Out of 13 crystals that contain gallium, the aim was to find one with an isotopically pure lattice thermal conductivity at 300 K of 120.33 W/(m K), allowing 5.00 W/(m K). Candidates were calculated one after another with PBEsol in VASP. Before the search, we gathered the Debye temperature of each candidate from earlier calculations:

```
candidate    structure  elastic Debye temperature (K)
NbGaO4           I-4m2                            447
Al2GaN3         I4/mmm                            972
GaBPN             P3m1                            752
AlGa2InAs4       I-42m                            312
GaAlP2            P3m1                            466
AlGa2In2Sb5        R3m                            225
ZnGaAgSe3           Cm                            229
GaSb              R-3m                            246
GaInN2           I-42d                            473
Ga2CdS4            I-4                            279
Al2GaN3          I-4m2                            776
Al3GaSb4         I-42m                            273
AlGaB2N4           R3m                            916
```

For crystals that contain gallium, earlier results indicated that a higher Debye temperature mostly went with a higher isotopically pure lattice thermal conductivity at 300 K. We used this to choose among the candidates.

A first run was made for Al3GaSb4, giving 32.11 W/(m K).

The value lay below the target, so the search moved to a higher Debye temperature. For Al2GaN3 (I-4m2), with 776 K, the calculation gave 122.38 W/(m K).

This crystal met the target within the tolerance, and the search ended after two runs.